This section shows how the biaxial strain in the (001) plane needed for a Fermi velocity of 2.5 ×10⁵ m/s in TiH2 (I4/mmm) can be found by calculation. We accept a deviation of 0.1 ×10⁵ m/s and use r2SCAN in VASP. The available settings are limited to -1.6, -0.8, 0, +0.8 and +1.6 %, and the answer must be sought among these.

We begin at 0 % and obtain 2.8 ×10⁵ m/s. We are above the target, and from one result we cannot yet tell the direction. We therefore calculate at −0.8 % as well, with the result 2.5 ×10⁵ m/s. With this result the target is met within the tolerance. In total the search required two runs.